# Search over share of Ta replaced by Sb for the target lattice parameter c of Ta2O5 (Pmmn)

This search looks for the share of Ta replaced by Sb at which the lattice parameter c of Ta2O5 (Pmmn) comes to 3.8426 Å, within 0.0020 Å, using r2SCAN in the unnamed plane-wave code. The available runs cover 0, 6.25, 12.5 and 25 % and no other settings.

The first run, at 6.25 %, gives 3.8610 Å. This is too high, and one run does not show which way to move, so the second run goes to 12.5 %. It gives 3.8496 Å. Since the last step did not go far enough, the next run lies beyond it, at 25 %, and gives 3.8424 Å. With the result inside the tolerance around the target of 3.8426 Å, the search finishes after three runs.